At which pressure does the mean nearest-neighbour distance of SiC (wurtzite) reach 1.853 Å, within 0.002 Å? Calculations with PBE in VASP 6.6.1 answer the question. Calculations are available only at 0, 5, 10 and 15 GPa.

The first run, at 5 GPa, gives 1.879 Å. The value found up to this point is too high. Pressure usually brings the atoms closer together, so the search moves to 10 GPa, where the result is 1.866 Å.

A linear estimate from the two latest runs gives about 15.0 GPa. Running at 15 GPa, the closest available setting, yields 1.854 Å. The result is within the tolerance, and with that the search is complete after three runs.